The target is an elastic constant C12 of 160 GPa for TiO2 (I4_1/amd), with a tolerance of 1 GPa. The pressure is varied, and each setting is calculated with PBEsol in VASP 6.6.1. Only the values 0, 2.5, 5 and 7.5 GPa can be sampled in the calculations.

The starting point is 0 GPa. It gives 154 GPa. Run one used the outermost setting, and the value came out too low. The remaining settings are all on one side. The search moved to 2.5 GPa. This run gave 160 GPa. This is within the tolerance of the target. The search ends here.